### Search for the biaxial strain in the (0001) plane that gives TiS2 (P-3m1) a target volume per atom

At which biaxial strain in the (0001) plane does TiS2 (P-3m1) have a volume per atom of 18.24 Å³? A deviation of up to 0.04 Å³ is accepted. The search uses PBE+D3(BJ) calculations run in VASP. The set of accessible settings is limited to 0, +1, +2 and +3 %.

The first run is made at 0 %. It gives 17.93 Å³. The current value is too low. It is known that stretching a crystal usually gives it more volume. The next setting is chosen on that basis. The run uses +1 %. It gives 18.22 Å³. The tolerance is met. The search concludes with two runs in total.